The task is to find, among 9 films with (10-10) faces, one with a density of states near the Fermi level of 1.41 states/eV per atom, within 0.04 states/eV per atom. Candidates are calculated one by one with PBEsol in Quantum ESPRESSO 7.5.

Earlier calculations give the mean nearest-neighbour distance for each candidate. The values are listed below.

| candidate | crystal structure | film | mean nearest-neighbour distance (Å) |
|---|---|---|---|
| Sc5ZrAl3(10-10) | – | 13 Å, Zr at the surface | 2.8412 |
| Zr3PN2(10-10) | – | 8 Å, P at the surface | 2.3162 |
| ZrTaC2(10-10) | R-3m | 4.6 Å | 2.0891 |
| RhPb(10-10) | P6/mmm | 13.1 Å | 2.7188 |
| Ta2WN3(10-10) | P-62m | 8.9 Å | 2.0132 |
| VMoC2(10-10) | R-3m | 3.5 Å | 2.0110 |
| ZrTa2C3(10-10) | P-3m1 | 11.0 Å | 2.1147 |
| Ta2NbC3(10-10) | P-3m1 | 8.2 Å | 2.0778 |
| Sr(10-10) | – | 7 Å, Sr at the surface | 4.0616 |

We rely on a trend seen in films with (10-10) faces. There, the density of states near the Fermi level is mostly higher when the mean nearest-neighbour distance is larger. The trend applies only to films with (10-10) faces.

ZrTa2C3(10-10) is calculated first and gives 0.29 states/eV per atom.

The value falls short. A larger mean nearest-neighbour distance should help, so Sc5ZrAl3(10-10) (2.8412 Å) is next. It gives 1.29 states/eV per atom.

The result is below the target, so we pick a crystal with a larger mean nearest-neighbour distance. This is Sr(10-10), with 4.0616 Å. It yields 1.40 states/eV per atom.

This is within the tolerance. The search is complete.